For WMo (Cmme), the strain normal to the plane should come to 2.1 %, within 0.2 %. Calculations with MACE-MPA-0 in MACE determine the biaxial strain in the (010) plane needed. Calculations are available only at the following settings: -2, -1, +1 and +2 %.

The search begins at +2 %, with a result of -1.8 %.
So far the result is too low. It is known that a crystal that is stretched in a plane usually gets thinner across it. The search therefore continues with -1 % and obtains 1.0 %.
Drawing a straight line through the last two results puts the target near -2.2 %. At the nearest setting, -2 %, the result is 2.0 %.
The result is close enough to the target of 2.1 %, and the search stops here.